I searched 9 crystals that contain gallium for an effective electron mass of 0.572 mₑ, allowing 0.010 mₑ either way, calculating one candidate at a time with PBE in VASP.

For reference, this table shows the band gap of each candidate from earlier calculations.

| candidate | structure | band gap (eV) |
|---|---|---|
| Sc5Ga3O12 | R3 | 4.0 |
| Al3Ga2As3P2 | R3m | 1.0 |
| Ga4AsP3 | Amm2 | 1.1 |
| Y2GaInN4 | Cm | 0.8 |
| Y3Al2GaO9 | P-3m1 | 2.8 |
| Al3GaIn2P3N3 | Cm | 0.8 |
| ScGa5N6 | Cm | 1.9 |
| YAl2Ga4InN8 | Cm | 1.6 |
| AlGa2P2N | Cm | 0.4 |

Earlier results show that, among crystals that contain gallium, a larger band gap mostly goes with a larger effective electron mass. This guided which candidate I tried next.

For the first candidate, ScGa5N6, I obtained 0.195 mₑ. That is too low, so I moved to a crystal with a larger band gap: Sc5Ga3O12, at 4.0 eV. It gave 0.574 mₑ. Since this result is within the tolerance, I stopped here. This is the crystal the search was for.